## Searching crystals that contain mercury for a target volume per atom

We search 16 crystals that contain mercury for a volume per atom of 27.775 Å³ within 0.700 Å³, calculating each candidate separately with r2SCAN in VASP 6.6.1. The following table gives the known mean atomic mass for all candidates.

| candidate | structure | mean atomic mass (u) |
|---|---|---|
| Mg3Hg2S5 | I-4m2 | 63.44 |
| ZnHgTeSe | P3m1 | 118.14 |
| Ba2Ca2Zn3HgO8 | P4/mmm | 54.97 |
| CdHg3Te2SeS | Cm | 135.05 |
| Mg2Hg3O5 | Imm2 | 73.04 |
| MgHgTe2 | Imma | 120.02 |
| Cu2HgSiO4 | Pmn2_1 | 52.47 |
| Li2HgBi | F-43m | 105.86 |
| HgN2 | C2/m | 76.20 |
| CuAgHgSnS4 | I-4 | 77.37 |
| HgTe | P3_121 | 164.09 |
| Cd2HgTeS2 | P3m1 | 102.86 |
| HgZnTe2 | P-4m2 | 130.29 |
| Hg3Te2Se | I-4m2 | 155.99 |
| Hg7SeS6 | Imm2 | 119.68 |
| Hg2TeS | P-4m2 | 140.21 |

This trend holds for crystals that contain mercury in earlier results: as the mean atomic mass gets higher, the volume per atom mostly gets larger. It guides which candidate comes next.

First, we calculate Li2HgBi and obtain 22.795 Å³. The result falls short of the target. We pick HgZnTe2, with a higher mean atomic mass of 130.29 u, and obtain 31.870 Å³. The last two results, joined by a straight line, point to a mean atomic mass of about 119.27 u. Of the candidates left, Hg7SeS6 lies closest with 119.68 u. It gives 26.641 Å³. A straight line through the last two results puts the target at a mean atomic mass of about 121.98 u. Among the remaining candidates, MgHgTe2 comes nearest (120.02 u), and it gives 28.073 Å³. This is the crystal the search looks for, so the search stops.